We require the share of Zr replaced by Hf that brings the lattice parameter a of Zr3SiO8 (P-43m) to 4.9777 Å (tolerance 0.0030 Å). Runs were made with VASP at the r2SCAN level. Runs are limited to 0, 16.7, 83.3 and 100 %, and no intermediate settings are available.

Starting at 0 %, the value obtained is 5.0310 Å. Because the first setting was at the edge of the range and its value was too high, the remaining settings all lie in one direction. 83.3 % follows and returns 4.9880 Å. The step helped but did not go far enough. The next run, at 100 %, gives 4.9794 Å. This is within tolerance of the target, so the search ends after three runs.